Target: a minimum direct gap of 1.96 eV for Si (P6_3/mmc), to within 0.02 eV, by varying the biaxial strain in the (0001) plane. Calculations were done with HSE06@PBE in GPAW 26.7.0. Relaxation of the structures had been done with PBEsol ahead of these runs. Only -2.25, -1.5, -0.75 and 0 % can be used as settings for the runs.

Starting at 0 %, we obtain 1.69 eV.

Starting from an extreme setting gave a value below the target. That leaves only the settings on one side, and -0.75 % comes next, at 1.83 eV.

The last two points, joined by a straight line, meet the target at about -1.45 %. We used -1.5 %, the nearest setting, which gives 1.97 eV.

This is close enough to 1.96 eV, and the search ends after three runs.

All runs are collected in the following table, in the order in which they were performed.

| strain (%) | minimum direct gap (eV) |
|---|---|
| 0 | 1.69 |
| -0.75 | 1.83 |
| -1.5 | 1.97 |